The target is a minimum optical phonon frequency of 176.4 cm⁻¹ for SiGeO4 (Cmmm), with a tolerance of 0.6 cm⁻¹. The setting to be varied is the strain along [100] under uniaxial stress. All runs use PBE in Quantum ESPRESSO. Calculations are available only at the following settings: -2, -1, 0, +1 and +2 %.

The first setting is -1 %. It gives 179.7 cm⁻¹. So far the value is too high. To learn which way to go, we calculate at +1 % as well. This gives 185.6 cm⁻¹.

The last two runs define a straight line. It meets the target at roughly -2.1 %. The closest setting available is -2 %, with a result of 176.6 cm⁻¹. This is within the tolerance. No further run is needed.